**The strain along [010] under uniaxial stress at which YTaO4 (P2/c) reaches a target volume per atom**

We look for the strain along [010] under uniaxial stress that brings the volume per atom of YTaO4 (P2/c) to 12.06 Å³ within 0.01 Å³, using PET-OMAD-S in UPET 0.3.1. Only -0.5, 0, +0.5 and +1 % are available as settings for the runs.

At 0 %, the first calculation yields 12.10 Å³. We know that stretching a crystal usually gives it more volume. With the current value too high, this points to −0.5 %, which yields 12.06 Å³. That is close enough to the target 12.06 Å³, and the search ends. It takes two runs in total.